We want to find the biaxial strain in the (010) plane at which Nb2O5 (C2/m) has an effective hole mass of 2.024 mₑ, give or take 0.004 mₑ. The runs use TASK in VASP 6.6.1. The geometries going into these calculations come from a prior relaxation with HSE06. You can choose from -2, -1, 0 and +1 %. Other settings cannot be run.

Our first setting is 0 %, which gives 1.982 mₑ. This is too low. To find out which way the value moves, we make a second run at −1 % and get 1.961 mₑ.

Since the value moved away from the target, we switch direction and calculate at +1 %, which gives 2.025 mₑ. That is close enough to 2.024 mₑ, and the search ends after three runs.

All runs are summarised in the following table, kept in the order in which they ran.

```
strain (%)  hole mass (mₑ)
0                    1.982
−1                   1.961
1                    2.025
```